### A survey of crystals that contain germanium for a chosen density

Out of 10 crystals that contain germanium, we look for a crystal whose density comes to 4.52 g/cm³, allowing 0.05 g/cm³. Its density is computed candidate by candidate with GFN1-xTB in tblite 0.8.0. Each candidate's mean atomic mass, known beforehand, appears in the table that follows.

| candidate | structure | mean atomic mass (u) |
|---|---|---|
| SiGeSn3 | R3m | 91.4 |
| Si10GeSnC8 | P1 | 28.4 |
| Ge11C | Cm | 67.6 |
| SiGe4Sn | Imm2 | 72.9 |
| Si4GeSnN8 | R3m | 29.7 |
| Si2Ge5Sn | R3m | 67.3 |
| Ge2Sn | I-4m2 | 88.0 |
| Si4Ge5Sn | Cm | 59.4 |
| Si3Ge7 | R3m | 59.3 |
| Si5GeSn2 | Cmm2 | 56.3 |

The choice of candidates is guided by what earlier results show for crystals that contain germanium, namely that those with a higher mean atomic mass mostly have a higher density.

Our first calculation is for Si3Ge7, and it returns a density of 4.17 g/cm³. Since the value lies below the target, we turn to a crystal with a higher mean atomic mass, namely SiGe4Sn with 72.9 u, and obtain 4.81 g/cm³. A straight line through the last two results puts the target at a mean atomic mass of about 66.7 u. Of the candidates left, Si2Ge5Sn comes nearest, at 67.3 u, and it gives 4.53 g/cm³. With that, the search is over, since this crystal matches the target within the tolerance after three runs.